Using VASP with PBE, we calculate the formation energy of 14 crystals of space group P4/mmm one by one until one comes to -0.8724 eV/atom, within 0.0700 eV/atom. For every candidate, the mean atomic mass is known beforehand and given below.

```json
[
  {"candidate": "BaPbO2", "mean atomic mass (u)": 94.1},
  {"candidate": "CsCaIBr2", "mean atomic mass (u)": 91.9},
  {"candidate": "Cs2TlAuI6", "mean atomic mass (u)": 142.9},
  {"candidate": "K2TaSbO6", "mean atomic mass (u)": 47.7},
  {"candidate": "AlH2F", "mean atomic mass (u)": 12.0},
  {"candidate": "Li2BrCl", "mean atomic mass (u)": 32.3},
  {"candidate": "Cs2HgPbBr6", "mean atomic mass (u)": 115.3},
  {"candidate": "La2Ga8Fe", "mean atomic mass (u)": 81.0},
  {"candidate": "Ta6PdPt", "mean atomic mass (u)": 173.4},
  {"candidate": "CsPbBr2Cl", "mean atomic mass (u)": 107.1},
  {"candidate": "Y2In8Ni", "mean atomic mass (u)": 105.0},
  {"candidate": "HfAl2SnO6", "mean atomic mass (u)": 44.7},
  {"candidate": "LiScMn2O4", "mean atomic mass (u)": 28.2},
  {"candidate": "SrCa2BiP", "mean atomic mass (u)": 81.5}
]
```

Among crystals of space group P4/mmm, a higher mean atomic mass has mostly gone with a higher formation energy in earlier results, and the search uses this as a guide.

The calculation for AlH2F, the first candidate, yields a formation energy of -1.1463 eV/atom.

The result falls short of the target. We move to a higher mean atomic mass and take Li2BrCl (32.3 u), which yields -1.7152 eV/atom.

The result for Li2BrCl moved away from the target, against the rule of thumb, so the mean atomic mass is not all that counts. The search continues. To raise the value, the next candidate has a higher mean atomic mass. This is SrCa2BiP at 81.5 u, giving -0.9193 eV/atom.

The result is close enough to -0.8724 eV/atom, and this crystal completes the search.